I looked for a crystal among 12 crystals that contain oxygen with an elastic constant C11 of 245.9 GPa, give or take 10.0 GPa. Each candidate was calculated in turn with vdW-DF-cx in SIESTA 5.4.2.

For each candidate, the formation energy from earlier calculations is as follows.

```
candidate         structure  formation energy (eV/atom)
BaNb2PbO6             Fm-3m                       -2.71
Pb4Bi2O              I4/mmm                       -0.27
BaCaNb2O6             Fm-3m                       -3.10
LaAuO3     cubic perovskite                       -1.57
TiO2               fluorite                       -3.11
Li2TaSbO6                R3                       -2.25
LiBiSO               P4/nmm                       -1.26
GePbO2                 P4mm                       -1.25
GeSnO2                 P4mm                       -1.28
Ba3PbO                Pm-3m                       -1.63
Ca3PbO                Pm-3m                       -1.77
Cu3AgO2                R-3m                       -0.35
```

Earlier results for crystals that contain oxygen show that those with a higher formation energy mostly have a lower elastic constant C11. I used this to guide the choice. The search starts at BaNb2PbO6, whose elastic constant C11 is 348.6 GPa. Too high. I moved to Li2TaSbO6, whose formation energy is higher at -2.25 eV/atom, and got 243.0 GPa. This crystal fits the target within the tolerance, and I stopped the search after two runs.